# On the biaxial strain in the (0001) plane at which SiGe (P6_3mc) attains a set density

Target: a density of 4.025 g/cm³ for SiGe (P6_3mc), within 0.010 g/cm³, reached by adjusting the biaxial strain in the (0001) plane. Each run is a PBEsol calculation in VASP 6.6.1. The available settings are limited to -4.5, -3, -1.5 and 0 %.

At -3 %, the first result is 4.127 g/cm³. The value so far is too high. Since stretching a crystal usually lowers its density, 0 % was run next. It gave 3.931 g/cm³. A linear estimate from the last two runs puts the target near -1.4 %. The closest setting available is -1.5 %, which gives 4.027 g/cm³. This result lies within the tolerance, so no further runs are needed. Total: three runs.